The question now is at which biaxial strain in the (010) plane the density of VCoSi (Pnma) reaches 6.409 g/cm³, to within 0.009 g/cm³. I answer it with PBEsol calculations in VASP. For this question I work with the settings 0, +1, +2 and +3 % only, because those are the ones at which a run can be done.

I begin at +2 %, which gives 6.434 g/cm³.

Since the value is too high and stretching a crystal usually lowers its density, I shift to +3 %. The result there is 6.391 g/cm³. I end the search without a match. Settings +2 % and +3 % bracket 6.409 g/cm³, yet both miss it by more than the tolerance. I report +3 %, the closer one, with 6.391 g/cm³, and note that linear interpolation puts the target near +2.6 %.